This search aims to find the pressure at which Nb2SiC (Pmmn) attains a mean nearest-neighbour distance of 2.2178 Å, to within 0.0020 Å, using PBE calculations in GPAW. Runs were possible at 0, 3, 6 and 12 GPa and at no other settings, which limits the question to these points.

We begin at 0 GPa, which yields 2.2492 Å. The value so far was too high. Because pressure usually brings the atoms closer together, the next run used 6 GPa, which gave 2.2332 Å. From the last two runs, a linear estimate puts the target at roughly 11.8 GPa. At 12 GPa, the closest setting available, the result is 2.2186 Å. That is close enough to the target of 2.2178 Å, and the search is complete after three runs.

Each run described in this section appears in the table below, arranged in the order in which it was made.

| pressure (GPa) | mean nearest-neighbour distance (Å) |
|---|---|
| 0 | 2.2492 |
| 6 | 2.2332 |
| 12 | 2.2186 |